# Screening crystals that contain magnesium by minimum direct gap

Using PW91 in VASP 6.6.1, I calculate the minimum direct gap of one candidate at a time until one of 11 crystals that contain magnesium reaches 1.877 eV, within 0.100 eV.

The following table lists the mean nearest-neighbour distance for every candidate, as known from earlier calculations.

| candidate | mean nearest-neighbour distance (Å) |
|---|---|
| Mg3SeS2 (P3m1) | 2.48 |
| MgH2 (rutile) | 1.94 |
| MgSiO3 (R-3) | 1.83 |
| Mg2Zn2SeS3 (P3m1) | 2.41 |
| MgGa2O4 (spinel) | 2.00 |
| MgGeN2 (R-3m) | 2.10 |
| MgSnB2O6 (R-3) | 1.53 |
| Mg2Si (antifluorite) | 2.75 |
| MgPbSe2 (R-3m) | 2.87 |
| MgCdTeS (P3m1) | 2.58 |
| MgO (rock salt) | 2.12 |

Within crystals that contain magnesium, the earlier data show that a larger mean nearest-neighbour distance usually means a smaller minimum direct gap. This guides which crystal I look at next.

1. My first calculation is for MgSnB2O6, and it gives 3.700 eV.
2. The result lies above the target. Next I take MgGa2O4, with a larger mean nearest-neighbour distance of 2.00 Å, and obtain 3.135 eV.
3. Too high, so the next candidate should have a larger mean nearest-neighbour distance. I pick Mg3SeS2, with 2.48 Å, which gives 2.662 eV.
4. That is too high, so I turn to a crystal with a larger mean nearest-neighbour distance: Mg2Si, whose mean nearest-neighbour distance is 2.75 Å. It gives 1.862 eV.

That matches the target of 1.877 eV, and I stop after four runs.